Using UPET and PET-OMat-S, the defect formation energy is calculated for candidates from a set of 11 zirconium vacancies, one at a time, until a value within 0.6 eV of 16.1 eV is found.

The candidates and their outward shift of the neighbours, as obtained in earlier calculations:

```
candidate  crystal structure                                                      defect  mean outward shift of neighbours (Å)
Zr2CN                 P4/mmm          Zr vacancy (next to 2 C and 4 N), cell of 31 atoms                                  0.10
ScZr                    P3m1                  Zr vacancy (site 5 of 5), cell of 39 atoms                                 -0.05
ZrNCl                      –                         Zr vacancy, sheet, cell of 23 atoms                                  0.10
ZrAl2               P6_3/mmc                                Zr vacancy, cell of 35 atoms                                  0.01
ZrSiO4              I4_1/amd                                Zr vacancy, cell of 35 atoms                                  0.14
ZrHf3C2N2             I4/mmm                                Zr vacancy, cell of 31 atoms                                  0.08
ZrSeS                      –  Zr vacancy (next to 2 S and 4 Se), sheet, cell of 35 atoms                                 -0.28
Zr6P2O                  C2/m                 Zr vacancy (15-fold site), cell of 26 atoms                                  0.06
Zr3HfO8                   P1                  Zr vacancy (site 3 of 3), cell of 35 atoms                                  0.20
ZrTa2Si6                C222                                Zr vacancy, cell of 35 atoms                                 -0.10
Ba2ZrO4               I4/mmm                                Zr vacancy, cell of 34 atoms                                  0.17
```

The choice is guided by earlier results for zirconium vacancies: in these, the defect formation energy is mostly higher where the outward shift of the neighbours is larger.

Run 1, the Zr vacancy in ScZr: 2.0 eV. To raise the result, the Zr vacancy in Zr3HfO8 is chosen, whose outward shift of the neighbours is larger (0.20 Å). Its value is 16.2 eV. This is the crystal that was looked for. No further candidates are examined.